## Finding the biaxial strain in the (0001) plane that gives AlGa4InP6 (R3) a chosen mean nearest-neighbour distance

At which biaxial strain in the (0001) plane does the mean nearest-neighbour distance of AlGa4InP6 (R3) reach 2.352 Å, within 0.002 Å? This is answered by calculations with r2SCAN+D3(BJ) in the unnamed code. The possible settings for a run are limited to -2, -1, 0, +1 and +2 %, so the answer has to be found among these values.

Starting at +2 %, the result is 2.385 Å. The value so far is too high. Since stretching a crystal usually moves its atoms apart, the next run moves to 0 %, which gives 2.366 Å. The last step went the right way but not far enough, so the next run is at −1 %, further on. It gives 2.351 Å. This value satisfies the tolerance, so the protocol stops at this point.